The question in this part is which of 12 crystals of space group P2_1 has a density of 6.606 g/cm³, within 0.200 g/cm³, where the density is calculated for one candidate at a time with r2SCAN in the unnamed plane-wave code.

For each candidate, the mean atomic mass is already known, as shown in the table below.

```
candidate     mean atomic mass (u)
Mn2SiGe                         53
NiRuGe2                         76
SiGeN2O                         29
Co2SiGe                         55
Zr2TeSO2                        62
AlCo2Si                         43
Mg2AlInP2O10                    26
CoIrSiGe                        88
Ru2SiGe                         76
CoNiSi2                         43
Zr2Se3S                         75
HfSi2GeO8                       36
```

Earlier results for crystals of space group P2_1 show that those with a higher mean atomic mass mostly also have a higher density, and this trend was used to guide the choice of candidates.

The search begins with SiGeN2O, for which the calculation gives 3.752 g/cm³.

Since the result is too low, I chose a crystal with a higher mean atomic mass next, namely Mn2SiGe (53 u), and it gives 6.913 g/cm³.

As this is too high, a crystal with a lower mean atomic mass was needed, so CoNiSi2 (mean atomic mass of 43 u) came next and gave 6.705 g/cm³.

This is close enough to the target of 6.606 g/cm³, so this crystal is the one that was sought, found after three runs.